The aim here is to find the strain along [0001] under uniaxial stress at which ZnTe (P6_3mc) has a volume per atom of 27.582 Å³, give or take 0.020 Å³, using calculations with PBEsol in GPAW. The choice is limited, as the calculations can be carried out only at -1, -0.5, 0, +0.5 and +1 %.

The first run, at 0 %, gives 27.732 Å³.
So far the value is too high. Since stretching a crystal usually gives it more volume, the next setting to try is -1 %, which gives 27.584 Å³.
The result is within the tolerance, so the search finishes after two runs.